Calculations with TASK in GPAW are used to find at which strain along [100] under uniaxial stress the minimum direct gap of SrTiO3 (I4/mcm) equals 2.67 eV, within 0.01 eV. The crystal structures had been relaxed with r2SCAN before these calculations. Calculations are available only at -1, 0, +1 and +2 %.

The search begins at +2 %, which gives 2.61 eV. At the first setting, which lies at the edge of the range, the value was too low. The search continues on the only side left, with +1 %, and the result is 2.67 eV. Since the value is now within the tolerance, no further runs are needed. The search took two runs in all.